**MgHgS2 (P-4m2): density against pressure**

At which pressure does the density of MgHgS2 (P-4m2) reach 5.00 g/cm³, within 0.02 g/cm³? Calculations with PET-OMat-S in UPET answer this. We can run the calculation at 0, 1, 2 and 4 GPa only.

First run: 0 GPa. Result: 4.82 g/cm³.
The current value is too low. Physics tells us that pressure raises the density. This points to 1 GPa, which gives 4.90 g/cm³.
A straight line through the last two runs reaches the target at about 2.2 GPa. The nearest available setting is 2 GPa. It gives 4.99 g/cm³.
This is within the tolerance. The search ends.

The table below lists all runs in the order in which they were made.

| pressure (GPa) | density (g/cm³) |
|---|---|
| 0 | 4.82 |
| 1 | 4.90 |
| 2 | 4.99 |